The 9 crystals of space group Cm are searched for a band gap of 1.3 eV, within 0.2 eV, by calculating one candidate at a time with HSEsol in VASP. Geometries come from a prior relaxation with PBEsol.

Already known for all candidates is the mean atomic mass:

```
candidate  mean atomic mass (u)
MgZn3Te4                  91.36
MgZn3S4                   43.59
Sc2AlGaN4                 30.33
Sn2Sb2Te5                124.33
ScAl4InN6                 29.31
MgZn3Se4                  67.04
MgZn3O4                   35.56
Ge4Se3S5                  57.31
Sc2SiSnO7                 31.70
```

The choice is guided by earlier results for crystals of space group Cm: where the mean atomic mass is higher, the band gap is mostly smaller. Ge4Se3S5 comes first and gives 0.0 eV. Too low. Next is Sc2SiSnO7, whose mean atomic mass is lower at 31.70 u, giving 5.7 eV. A straight line through the last two results puts the target at a mean atomic mass of about 51.47 u. Of those left, MgZn3S4 comes nearest (43.59 u) and gives 3.5 eV. Mean atomic mass of the wanted crystal, as inferred from the results and the search rule: between 43.59 u and 57.31 u. No untried candidate lies in this range, so the search stops here. The closest value, 0.0 eV, belongs to Ge4Se3S5.